This memo tracks a search: for Ti2AlN (P6_3/mmc), what biaxial strain in the (0001) plane brings the volume per atom to 12.780 Å³ within 0.040 Å³? Each run uses AM05 in VASP. The choice is restricted to the settings we can actually run, which are -3, -2, -1 and 0 %.

First up is -1 %, giving 12.680 Å³. So far the result is too low. We know that stretching a crystal usually gives it more volume, so that points to 0 % as the next setting. It gives 12.857 Å³. Neither -1 % nor 0 % gets within the tolerance, although the target of 12.780 Å³ lies between their results. The closer of the two is 0 % (12.857 Å³). Drawing a straight line between them, the target would be reached at roughly -0.4 %.